This section locates, by r2SCAN calculations in VASP 6.6.1, the biaxial strain in the (10-10) plane for which the mean nearest-neighbour distance of In4CdAs4S (R3m) equals 2.6138 Å within 0.0006 Å. Calculations are available only at 0, +0.5, +1 and +1.5 %.

Starting at +1 %, we obtain 2.6094 Å. The value so far is too low. Since stretching a crystal usually moves its atoms apart, the next run used +1.5 %, which gave 2.6136 Å. This value falls within the tolerance, and no further runs are needed.